# Finding the biaxial strain in the (100) plane that gives MnFeNiPt (Pmmm) a chosen maximum atomic spin moment

At which biaxial strain in the (100) plane does MnFeNiPt (Pmmm) have a maximum atomic spin moment of 3.03 μB, within 0.01 μB? Calculations with revPBE in SIESTA provide the answer. These calculations start from structures relaxed with PBEsol, not with the method used for the properties themselves. The calculations can only be run at the following settings: -1, 0, +1 and +2 %.

The first run, at 0 %, gives 2.97 μB. This value lies below the target. One run alone does not tell us in which direction to go, so we try +2 % next and obtain 3.03 μB. The result therefore meets the target of 3.03 μB within the tolerance, and we end the search.